For 11 crystals that contain sulfur, PBE calculations in Quantum ESPRESSO determine the effective hole mass one crystal at a time until one matches 0.394 mₑ within 0.030 mₑ. From earlier calculations, the minimum direct gap of every candidate is known:

```
candidate  structure  minimum direct gap (eV)
AlGaS3           R3c                    1.511
SiGe3S8           C2                    2.011
VGaSb4S10         Cm                    0.766
TlBiSeS         C2/m                    0.417
AgBS2          I-42d                    2.237
In2SeS        Pmn2_1                    1.454
MgZn7S8         P3m1                    2.180
SnPb2S4         Ama2                    1.837
Mg6ZnS7         R-3m                    2.231
Zn3TeSeS        Imm2                    0.978
Cd3TeSeS          Cm                    0.405
```

Earlier results for crystals that contain sulfur show that those with a larger minimum direct gap mostly have a larger effective hole mass. This guides the choice among the candidates.

We start with Mg6ZnS7, whose effective hole mass comes out as 0.938 mₑ. That is too high, so the next candidate has a smaller minimum direct gap: Zn3TeSeS, at 0.978 eV. It gives 0.230 mₑ. From a straight line through the last two points, the target lies at a minimum direct gap near 1.268 eV. The nearest remaining crystal, In2SeS at 1.454 eV, returns 0.659 mₑ. After three runs, the search stops with no crystal found. The results and the search rule place the minimum direct gap of the wanted crystal between 0.978 eV and 1.454 eV. No untried candidate lies in this interval. The nearest value comes from Zn3TeSeS, with 0.230 mₑ.